The task was to set the biaxial strain in the (0001) plane so that Ru4SiGe3 (R3) had a volume per atom of 14.097 Å³, within 0.040 Å³. Calculations with PBE in VASP 6.6.1 answered it. Runs were possible only at -2, -1, 0, +1 and +2 %.

First we tried 0 %. That gave 14.307 Å³.

The current value was too high. The next step followed from the fact that stretching a crystal usually gives it more volume. We chose -1 %. It gave 14.107 Å³.

The target was 14.097 Å³, and this result fell within the tolerance. The search ended.